Searching crystals that contain phosphorus for one with a wanted minimum optical phonon frequency

To find, among 9 crystals that contain phosphorus, the one with a minimum optical phonon frequency of 36.6 cm⁻¹, within 2.0 cm⁻¹, I calculated the candidates one by one using PBE+D3(BJ) in SIESTA.

The table below lists the volume per atom of each candidate, taken from earlier calculations.

| candidate | volume per atom (Å³) |
|---|---|
| Ba3ZnP2S (P4/mmm) | 32.614 |
| Al2AsP (R3m) | 21.780 |
| AlGa2P2N (Imm2) | 16.914 |
| AlIn2P3 (I-4m2) | 23.931 |
| GaBP2 (P-4m2) | 15.703 |
| KPb2PCl2 (P-6m2) | 28.825 |
| InBSbP (R3m) | 21.965 |
| InBAsP (R3m) | 19.596 |
| Al3InP4 (P-43m) | 21.723 |

Among crystals that contain phosphorus, a larger volume per atom has mostly gone with a lower minimum optical phonon frequency in earlier results, which helped decide which candidate to try.

The search began with GaBP2, at 164.1 cm⁻¹. Since the result was above the target, I moved to Ba3ZnP2S, with a larger volume per atom of 32.614 Å³, and got 24.1 cm⁻¹. Since the result was below the target, I moved to KPb2PCl2, with a smaller volume per atom of 28.825 Å³, and got 42.2 cm⁻¹. We have now finished three runs without finding a suitable crystal. Taken together, the search rule and the results suggest a volume per atom somewhere between 28.825 Å³ and 32.614 Å³, with 36.6 cm⁻¹ as the value we were after, but there is no candidate left to try in that range. For reference, the closest value came from KPb2PCl2, which gave 42.2 cm⁻¹.